### Selecting among crystals that contain tantalum by formation energy

Among 9 crystals that contain tantalum, we seek one whose formation energy is −0.672 eV/atom within 0.090 eV/atom, calculating candidates one by one with mBEEF in VASP.

Earlier calculations give the volume per atom of each candidate, listed in the table below.

```
candidate           volume per atom (Å³)
Ta3Ru (Cmcm)                       16.18
TaNbBi2O8 (P2)                     13.45
Ta2AlRu3 (P4/mmm)                  14.60
TaNbGa2O8 (P2)                     10.66
Ta3Mo2 (I4/mmm)                    16.38
TaPd (P4/nmm)                      16.01
Hf3TaN4 (P4/mmm)                   11.07
TaGe (zinc blende)                 23.83
TaPt (P4/nmm)                      16.13
```

For crystals that contain tantalum, earlier results link a larger volume per atom with a higher formation energy in most cases, which indicates where to look next.

The search opens with Ta3Mo2, at −0.178 eV/atom. The next candidate, Ta2AlRu3, has a smaller volume per atom of 14.60 Å³, chosen because the last result was too high. Its result is −0.639 eV/atom. This crystal meets the target of −0.672 eV/atom, so the search ends after two runs.